# Reaching a target uniaxial stress for InCuSn2O6 (Pmm2) by varying the strain along [001] under uniaxial stress

Using MACE with MACE-MPA-0, we search for the strain along [001] under uniaxial stress at which the uniaxial stress of InCuSn2O6 (Pmm2) comes to 1.964 GPa within 0.200 GPa. We can run calculations at -2.4, -1.2, +1.2 and +2.4 %, and at no other settings.

The search begins at -2.4 %, with a result of -1.977 GPa. So far the value is too low. Since more stretching needs more tensile stress, the next run moves to the side that this points to, with -1.2 %, and gives -1.005 GPa. From a linear estimate based on the last two runs, the target lies at about +2.5 %. Running at +2.4 %, the nearest available setting, yields 2.047 GPa. This is close enough to the target of 1.964 GPa, within the tolerance, and the search ends after three runs.